## Screening crystals of space group P6_3/mmc by volume per atom

To find a crystal with a volume per atom of 14.6 Å³ (within 0.6 Å³) among 12 crystals of space group P6_3/mmc, I ran PBE calculations in VASP, one candidate after another.

We already have the mean atomic mass for all of them, as listed here.

```
candidate   mean atomic mass (u)
MnAlNi                        47
Ti2CrCo3                      54
FeSi                          42
Pd                           106
Dy9Cr4B                      120
Ba2Mn2Sb2O                    92
HoMn9Cd2                      74
NaAuAs                        98
Ag2Hg                        139
InCuO2                        53
Dy2FeSn3                     123
HgTe                         164
```

I chose candidates with one trend in mind: in earlier results for crystals of space group P6_3/mmc, those with a higher mean atomic mass tend to have a larger volume per atom. First up was Dy2FeSn3, at 23.2 Å³. Since the result is above the target, I picked HoMn9Cd2, whose mean atomic mass is lower, at 74 u. It came out at 14.8 Å³. So this is the crystal in question, and the search ended after two runs.